For Ti2Mo2CN (Imm2), the biaxial strain in the (100) plane is sought at which the mean nearest-neighbour distance comes to 2.018 Å within 0.001 Å. The runs use PET-MAD-S 1.6 in UPET. Calculations are available only at the following settings: -4.5, -3, -1.5 and 0 %.

Starting at 0 %, the value comes out as 2.036 Å. The value so far is too high. Since stretching a crystal usually moves its atoms apart, the next run uses -3 %, which gives 2.018 Å. The value falls inside the tolerance around the target, 2.018 Å, and the search ends.